Among 12 crystals that contain cadmium, we search for one with an effective hole mass of 1.23 mₑ within 0.01 mₑ, calculating each candidate separately with PBE in the unnamed code.

Before starting, we collect the band gap of each candidate from earlier calculations in a table.

| candidate | band gap (eV) |
|---|---|
| MgZn4CdO6 (P3m1) | 0.431 |
| Mg3ZnCd2Hg2Se8 (Cm) | 0.763 |
| ZnCd4Se5 (Imm2) | 0.554 |
| MgCd5S6 (Cm) | 1.401 |
| Cd10Te8SeS (Cm) | 0.303 |
| CdSe (wurtzite) | 0.543 |
| Cd2AgCCl (P4/mmm) | 0.684 |
| Mg3CdO4 (Pm) | 1.760 |
| MgZn2Cd3Se2S4 (P3m1) | 1.269 |
| CdSnPb4Te6 (P-3m1) | 0.545 |
| CdS (zinc blende) | 1.041 |
| Zn2Cd3Se2S3 (Cm) | 0.938 |

Since earlier results for crystals that contain cadmium show that a larger band gap mostly comes with a larger effective hole mass, the band gap serves as a guide. A first calculation on Zn2Cd3Se2S3 returns 0.27 mₑ. Too low, then. Next is MgCd5S6, whose band gap of 1.401 eV is larger, and it yields 0.45 mₑ. As the value falls short of the target, the next candidate should have a larger band gap. This is Mg3CdO4, at 1.760 eV, which gives 1.24 mₑ. That result matches the target of 1.23 mₑ, and the search stops after three runs.